## Dependence of the lattice parameter a of TiWN2 (R-3m) on pressure

At which pressure does the lattice parameter a of TiWN2 (R-3m) reach 2.993 Å, within 0.002 Å? PET-OMat-S calculations in UPET are used to find out. Runs are available only at 0, 1.5, 3 and 6 GPa.

We begin at 0 GPa and obtain 2.998 Å. The result so far is too high. Since pressure usually shortens the lattice parameters, the next run uses 1.5 GPa, which gives 2.990 Å. The target of 2.993 Å lies between the results for the neighbouring settings 0 GPa and 1.5 GPa, but neither is within the tolerance. The closest is 1.5 GPa, with 2.990 Å. A straight line between the two results reaches the target at about 0.9 GPa.